We search 8 crystals of space group R3m for one with a density of 4.718 g/cm³, within 0.200 g/cm³, and calculate the density with PBE in VASP for one candidate at a time.

For every candidate, the mean atomic mass is known in advance. The table lists it.

```
candidate	mean atomic mass (u)
Hg4TeSeS2	134
Ni2PdPt	105
Mg2Zn3S5	41
In4BSb5	108
Ti5V2C2N5	31
LiCuBrCl	46
Ga7As3PN3	56
Y2Sc2InN5	45
```

For crystals of space group R3m, earlier results show that the density mostly rises with the mean atomic mass, with a higher mean atomic mass giving a higher density. This steers the search.

We start with Ni2PdPt, which gives 12.915 g/cm³.

We are above the target and move to a lower mean atomic mass: Mg2Zn3S5, at 41 u, yields 3.152 g/cm³.

Too low. We therefore turn to Ga7As3PN3, whose mean atomic mass is higher at 56 u, and obtain 5.186 g/cm³.

By linear estimate from the last two results, the target lies near a mean atomic mass of 53 u. The closest remaining candidate, LiCuBrCl at 46 u, gives 3.438 g/cm³.

The search ends without a match. The results so far and the rule that guides the search place the wanted crystal at a mean atomic mass between 46 u and 56 u, but none of the untried candidates falls in that range. The closest result is that of Ga7As3PN3, at 5.186 g/cm³.